# Finding the biaxial strain in the (0001) plane at which Fe3Co10Pt (P3m1) reaches a given density

Calculations with EAM in LAMMPS are used to find the biaxial strain in the (0001) plane that brings the density of Fe3Co10Pt (P3m1) to 9.72 g/cm³, within 0.03 g/cm³. Calculations are available only at the following settings: -2, -1, 0, +1 and +2 %.

The first run, at 0 %, gives 9.87 g/cm³. Because stretching a crystal usually lowers its density and the value so far is too high, +2 % is the setting to try next. It gives 9.62 g/cm³. A linear estimate from the last two runs points to about +1.2 %. The closest setting available is +1 %, which gives 9.74 g/cm³. With this value inside the tolerance, the search is complete after three runs.